**Control of the pressure to set the Debye temperature of ZnS (zinc blende)**

The target is a Debye temperature of 337.5 K ± 0.9 K for ZnS (zinc blende). The pressure is varied and each setting is evaluated with PET-OMAD-S in UPET. Calculations are available only at the following settings: 0, 2.5, 5, 7.5 and 10 GPa.

The first run, at 0 GPa, gives 349.7 K. An extreme setting was tried first. Its result was too high, which leaves only the settings on one side of it. Of these, 5 GPa is run next and gives 342.7 K. The step went the right way but fell short. A run further on, at 7.5 GPa, yields 337.7 K. As this is within tolerance of the target value, no further runs are needed.